**Selecting by Young's modulus from a set of crystals that contain gallium**

Which of 10 crystals that contain gallium has a Young's modulus of 106.86 GPa, within 8.00 GPa? The Young's modulus is calculated with PBE in VASP, one candidate at a time.

Earlier calculations give the mean nearest-neighbour distance of each candidate, listed in the table below.

```
candidate,structure,mean nearest-neighbour distance (Å)
GaP,rock salt,2.58
AlGaIn2Sb4,R3m,2.74
Ga3AlN4,P3m1,1.94
AlGaBiSb,Pmm2,2.73
AlGa2AsP2,P3m1,2.40
GaAlP2,P-4m2,2.38
AlGaCu2O4,C2/m,1.90
YAlGa2N4,P2/m,2.08
Al4GaP5,I-4,2.38
Al5GaN6,P31m,1.91
```

Among crystals that contain gallium, a larger mean nearest-neighbour distance mostly goes with a lower Young's modulus, according to earlier results. This helps us choose the next candidate. Our first choice is Al5GaN6, which gives 293.90 GPa. The result is above the target. The next candidate should have a larger mean nearest-neighbour distance, so we take GaP (2.58 Å) and obtain 83.51 GPa. This is too low, so we turn to a crystal with a smaller mean nearest-neighbour distance: AlGa2AsP2, with 2.40 Å. It gives 115.15 GPa. At this point the search stops without a match. From the results so far and the rule that guided the search, the crystal we want should have a mean nearest-neighbour distance between 2.40 Å and 2.58 Å, yet none of the untried candidates falls in that range. The closest result came from AlGa2AsP2, with 115.15 GPa.